A target minimum direct gap of 4.394 eV for MgZnO2 (P4/mmm), within 0.009 eV, is approached by varying the shear strain between [001] and [100], with each run computed using HSE06@PBE in GPAW 26.7.0. The crystal structures were not relaxed in these calculations but taken from a prior relaxation with PBEsol. No settings other than 0, +1.5, +3 and +4.5 % were available for the calculations.

The first run, at +3 %, gives 4.465 eV. A value above the target is obtained, so a second point is required to establish the trend. At +4.5 %, 4.400 eV results. The result falls within the tolerance, and the search was terminated at this point.